### Lattice parameter a of HfSiO4 (P-42_1m) as a function of pressure

The question is what pressure brings the lattice parameter a of HfSiO4 (P-42_1m) to 4.469 Å, give or take 0.003 Å. It is settled by r2SCAN calculations in GPAW. No setting other than 0, 2.5, 5 and 10 GPa can be run.

The search begins at 0 GPa, which gives 4.506 Å. The value so far is too high. Since pressure usually shortens the lattice parameters, the next setting is 5 GPa, on the side this points to. It gives 4.470 Å. The result is within the tolerance. The search is complete after two runs.